**Picking from crystals that contain tungsten by Young's modulus**

Among 10 crystals that contain tungsten I want to find one with a Young's modulus of 177.56 GPa, within 10.00 GPa. The Young's modulus is computed with PET-OMat-S in UPET 0.3.1 for one candidate after another. For each candidate the formation energy is already available from earlier calculations. I list them here.

```
candidate,formation energy (eV/atom)
Zr3Al2W3C4 (P-3m1),-0.43
HfFe4W (P6_3mc),-0.12
RhIrWMo (Pmmm),-0.25
HfCrWC3 (P3m1),-0.22
WN (WC type),-0.21
VWN2 (Imm2),-0.82
TaV4WC6 (P-6),-0.21
NbWSi4 (Amm2),-0.20
Ti2Al9W (P4/mmm),-0.23
In2WMoAs2 (C2/m),0.28
```

Among crystals that contain tungsten, a higher formation energy has mostly gone with a lower Young's modulus in earlier results, so I let that steer the search.

1. I start with VWN2, whose Young's modulus comes out at 529.02 GPa.
2. The result is too high. The next candidate should have a higher formation energy, so I take NbWSi4, with -0.20 eV/atom, and obtain 189.21 GPa.
3. Since the value lies above the target, I choose a crystal with a higher formation energy. This is HfFe4W (-0.12 eV/atom), which gives 173.37 GPa.

That meets the target 177.56 GPa within the tolerance, so the search ends with this crystal.